# Identifying a crystal with a specified minimum direct gap among crystals of three elements

Which of 14 crystals of three elements has a minimum direct gap of 2.79 eV, within 0.20 eV? Candidates are calculated one at a time with G0W0@PBE in VASP 6.6.1. Structural relaxation had been carried out beforehand with PBEsol.

For all candidates the mean atomic mass is known in advance. The values are:

\begin{tabular}{lr}
\hline
candidate & mean atomic mass (u) \\
\hline
NaMgAs (P4/nmm) & 40.7 \\
Al4Sb3As (P-4m2) & 68.5 \\
ZnBeS2 (R3m) & 34.6 \\
Al3SbAs2 (Imm2) & 58.8 \\
YTaO4 (I4\_1/a) & 55.6 \\
NaGaSe2 (I4/mcm) & 62.7 \\
SrMgGe (half-Heusler) & 61.5 \\
AlInO3 (P6\_3/mmc) & 38.0 \\
NbCoPb (half-Heusler) & 119.7 \\
AlIn2Sb3 (P3m1) & 103.7 \\
YGa2N3 (P3m1) & 45.1 \\
Al5GaP6 (P31m) & 32.5 \\
Ga3As2P (P6\_3mc) & 65.0 \\
Pb2SeS (R-3m) & 131.4 \\
\hline
\end{tabular}

The choice was guided by earlier results for crystals of three elements, in which a higher mean atomic mass mostly comes with a smaller minimum direct gap.

For the first candidate, AlInO3, the result is 4.43 eV. Since the value is too high, the next candidate should have a higher mean atomic mass. Al4Sb3As (68.5 u) is chosen and gives 1.49 eV. A straight line through the last two results puts the target at a mean atomic mass of about 55.0 u. Of the crystals left, YTaO4 comes nearest, at 55.6 u, and gives 6.38 eV. From the last two results, a linear estimate gives roughly 65.1 u for the mean atomic mass. The candidate left that comes nearest is Ga3As2P (65.0 u). It gives 1.48 eV. A straight line through the last two results puts the target at a mean atomic mass of about 62.5 u. Of the candidates left, NaGaSe2 comes nearest, with 62.7 u, and it gives 2.88 eV. The search ends here, as this crystal fits the target. In total, five runs were made.